Finding the biaxial strain in the (0001) plane that gives GaInCu2O4 (P-3m1) the density we want

So, for GaInCu2O4 (P-3m1): which biaxial strain in the (0001) plane brings its density to 5.92 g/cm³, to within 0.02 g/cm³? We'll work it out with PBE, using Quantum ESPRESSO. The runs are limited to -2.4, -1.2, 0, +1.2 and +2.4 %, with nothing in between.

We start at 0 % and get 6.11 g/cm³.

The value so far is too high, and we know that stretching a crystal usually lowers its density. That points us to +2.4 %, which gives 5.91 g/cm³.

This result meets the target within the tolerance, and with two runs made, we're finished.